Target volume per atom of ScN (rock salt): determination of the required share of Sc replaced by In

For ScN (rock salt), the share of Sc replaced by In giving a volume per atom of 12.7 Å³ within 0.1 Å³ is located with r2SCAN calculations in VASP 6.6.1. Runs are restricted to 0, 25, 50, 75 and 100 %, and no other settings can be used.

The calculation at 25 % yields 11.8 Å³. This is too low, and the direction is not yet known, so a second run is made at 0 %. It gives 11.5 Å³. From a straight line through the last two results, the target is expected at about 100 %. The run at 100 %, the nearest possible, gives 12.7 Å³. This is within the tolerance, and the search ends.